Using r2SCAN in VASP, we look for the biaxial strain in the (10-10) plane that brings the volume per atom of ZnTe (P6_422) to 25.559 Å³, within 0.050 Å³. We treat the settings as a discrete list: -3, -2, -1 and 0 %. A run at any value outside this list is not possible.

A first calculation at 0 % gives 25.885 Å³.
So far the result is too high. We know that stretching a crystal usually gives it more volume. This points us to -1 %, and the run there gives 25.561 Å³.
We are now within the tolerance, so no further run is needed. The search takes two runs in total.